The question here is which pressure gives LaS (rock salt) a change in volume per atom of −2.187 %, within 0.080 %. It is answered by a series of PBE+D3 calculations in VASP. Calculations are available only at the settings 0.5, 1, 1.5 and 2 GPa.

At 1.5 GPa, the first calculation yields −1.703 %. A second point is needed, as the value is too high but one run cannot show which way to go. At 2 GPa, the result is −2.236 %. That result is within the tolerance, and the search is complete after two runs.